Aim of this experiment: find the biaxial strain in the (001) plane that brings the volume per atom of GaCuPCl (I2_12_12_1) to 21.494 Å³ (tolerance 0.020 Å³). Method: PBE, as implemented in VASP 6.6.1. The runs can only be carried out at the following settings: -1.5, -1, -0.5 and 0 %.

We start at 0 % and obtain 21.943 Å³. Known from physics: stretching a crystal usually gives it more volume. With the current value too high, the search moves to -0.5 % and obtains 21.780 Å³.

From a linear estimate through the two most recent runs, the target should lie at about -1.38 %. The next run is at -1.5 %, the nearest available setting, and gives 21.484 Å³. Since this value is within the tolerance, we stop here, after three runs.